Finding a target Young's modulus among crystals of space group Pmmn

Among 11 crystals of space group Pmmn, we look for a Young's modulus of 192.6 GPa, within 9.0 GPa. Calculations with PET-OMat-S in UPET test the candidates one after another.

The formation energy of every candidate is known from earlier calculations. Here they are.

| candidate | formation energy (eV/atom) |
|---|---|
| TiNiSi2 | −0.49 |
| NiPd | 0.03 |
| NbVNi4 | −0.21 |
| TiTaSiGe | −0.34 |
| Cu3Pb | 0.16 |
| ScZrN2 | −1.93 |
| ScInN2 | −0.82 |
| HfVNi4 | −0.32 |
| CoCu | 0.11 |
| TiNbSiGe | −0.41 |
| ZrTiC2 | −0.83 |

Among crystals of space group Pmmn, a higher formation energy mostly goes with a lower Young's modulus. Earlier results show this. We use it to pick the next candidate.

1. Candidate one is NiPd. Its calculated Young's modulus is 149.9 GPa.
2. This falls short. A lower formation energy should help, so NbVNi4 is tried. Its formation energy is −0.21 eV/atom, its result 196.5 GPa.

Close enough. This is the crystal with a result near 192.6 GPa, and no more candidates are needed.